This search looks for the biaxial strain in the (010) plane at which the minimum direct gap of Si2N2O (Cmc2_1) comes to 5.85 eV, to within 0.03 eV. r2SCAN calculations, run in Quantum ESPRESSO. Before this step, each structure was relaxed with PBEsol. Only -3.6, -2.4, -1.2 and 0 % are open for calculation.

Run 1: 0 %, result 5.45 eV.

Starting at an end of the range gave a value that was too low. That leaves settings on one side only. The next run uses -1.2 % and gives 5.66 eV.

The last two runs put the target at about -2.3 % on a straight line. The closest setting, -2.4 %, gives 5.87 eV.

This is within tolerance of the target, so the search ends.